Target: a band gap of 3.907 eV, within 0.090 eV, among 12 crystals that contain titanium. Each candidate is calculated in turn with B3LYP in the unnamed code. Prior to the calculations, each structure was relaxed with r2SCAN.

Listed below is the mean atomic mass of each candidate, known in advance.

```
candidate,structure,mean atomic mass (u)
TiSi3O8,C2/m,22
Sr2ZrTiO6,I4/m,41
Na2La2Ti3O10,I4/mmm,37
Ba2TiSnO6,P4/mmm,54
HfTiGe2O6,P4/mmm,47
LaTiNO2,Pmma,47
Ba2ZrTiO6,P4/mmm,51
HfTiPb2O6,P4/mmm,74
TiSi3O8,P-4m2,22
Sr2HfTiO6,P4/mmm,50
Ba2HfTiO6,P4/mmm,60
TiZnO3,R-3,32
```

For crystals that contain titanium, earlier results link a higher mean atomic mass to a smaller band gap in most cases. The choice of candidates follows that trend. Run 1: Ba2TiSnO6, with 3.609 eV. Too low. Moving to a lower mean atomic mass, the next candidate is Sr2HfTiO6 (50 u), which gives 3.654 eV. A straight line through the last two results puts the target at a mean atomic mass of about 28 u. Of the remaining candidates, TiZnO3 comes nearest (32 u), and it gives 5.016 eV. With the result too high, the search moves to HfTiGe2O6, whose mean atomic mass is 47 u, a higher value. It yields 2.733 eV. The value is below target. A lower mean atomic mass should help, so Na2La2Ti3O10 (mean atomic mass 37 u) was run next and gives 3.968 eV. Since this crystal fits, the search stops after five runs.